**Effect of number of layers on the band gap of SnSeS (P3m1)**

The number of layers is varied until the calculated band gap of SnSeS (P3m1) comes within 0.02 eV of 0.60 eV. All runs use PBEsol+D3(BJ)+SOC in GPAW. These calculations used structures relaxed in advance with PBE+D3(BJ). Calculations can be carried out only at the following settings: 1, 2, 3 and 4 layers.

At 4 layers, the first run yields 0.30 eV.

The value from the first run was too low, and that run already used an extreme setting. So the search can only go one way. 2 layers comes next and gives 0.61 eV.

This satisfies the tolerance. In total the search comprised two runs.